At which strain along [001] under uniaxial stress does the birefringence of AgCl (rock salt) come to -0.018, within 0.004? We find out with LDA in Quantum ESPRESSO. The crystal structures come from an earlier relaxation with PBE. Our data set gives results at -1.6, -0.8, 0, +0.8 and +1.6 % only.

The search starts at -0.8 %, with a result of 0.019. The result lies too high. A single run cannot show the trend. We test +0.8 % and get -0.019.

This meets the target of -0.018. The search ends. We interpolate between the runs. Exactly -0.018 comes at about +0.758 %.